# Finding the biaxial strain in the (0001) plane at which Cd2FeBr5Cl (P3m1) reaches a target density

The aim of this numerical experiment is to find the biaxial strain in the (0001) plane at which the density of Cd2FeBr5Cl (P3m1) reaches 4.93 g/cm³, within 0.01 g/cm³, using rVV10 calculations in the unnamed code. Only the settings -2.25, -1.5, -0.75 and 0 % are admissible in the runs, which means that the search proceeds over these values alone.

The search opens with a run at 0 %, which gives 4.85 g/cm³. As the current result is too low and stretching a crystal usually lowers its density, the search continues on the side this indicates, with −0.75 %. That run gives 4.89 g/cm³. The linear estimate from the last two runs places the target at roughly −1.50 %, so the next run is made at −1.5 %, the nearest setting available. It gives 4.93 g/cm³. Since this falls inside the tolerance, the search ends, after three runs in total.

For reference, all runs are summarized below in the order in which they were made.

| strain (%) | density (g/cm³) |
|---|---|
| 0 | 4.85 |
| −0.75 | 4.89 |
| −1.5 | 4.93 |